Which of 8 crystals of space group Pmn2_1 has an electronic permittivity of 3.825, give or take 0.200? To answer this, we calculate the electronic permittivity of one candidate after another, using PBEsol in the unnamed code.

The following table shows the minimum direct gap for each candidate, as obtained in earlier calculations.

```
candidate  minimum direct gap (eV)
LuHO2                        4.384
YHO2                         5.050
HfGeO4                       2.074
Li2ZnSiS4                    2.833
ScInN2                       1.602
ZnCu2SiS4                    1.355
Li3PO4                       6.074
Li3TaO4                      5.481
```

We can guide the search with a trend seen in earlier results for crystals of space group Pmn2_1: where the minimum direct gap is larger, the electronic permittivity is mostly lower. The first candidate is ScInN2, and the calculation gives 6.977. Since we are above the target, the next candidate should have a larger minimum direct gap. We choose LuHO2, whose minimum direct gap is 4.384 eV, and get 3.813. With this result the search is over, because this crystal is the one being sought.